Which of the crystals of space group Fm-3m meets a bulk modulus target

The search covers 10 crystals of space group Fm-3m. Sought: a bulk modulus of 102.2 GPa within 6.0 GPa, calculated with PET-OMat-S in UPET, one candidate per run.

Volume per atom of each candidate, from earlier calculations:

\begin{tabular}{lr}
\hline
candidate & volume per atom (Å³) \\
\hline
Ca2CrReO6 & 11.9 \\
K2CuPbBr6 & 33.5 \\
Cs2AlAgBr6 & 32.7 \\
Ba2TiMoO6 & 13.6 \\
Ba2HgTeO6 & 15.8 \\
AlPd7 & 15.1 \\
Ir7Sb & 15.1 \\
BaSrHf2O6 & 14.5 \\
Cs2AgSbBr6 & 36.8 \\
Hg6Mo & 23.0 \\
\hline
\end{tabular}

For crystals of space group Fm-3m, volume per atom and bulk modulus have mostly moved in opposite directions in earlier results: a larger volume per atom, a lower bulk modulus. Candidates are picked accordingly.

For Ca2CrReO6, calculated first, the result is 172.2 GPa.

The result is too high. The next candidate is Hg6Mo, with a larger volume per atom of 23.0 Å³. It gives 75.3 GPa.

Since the value is below the target, Ba2HgTeO6 follows, with its smaller volume per atom of 15.8 Å³. It gives 102.7 GPa.

The target was 102.2 GPa, and this crystal meets it. Search stopped after three runs.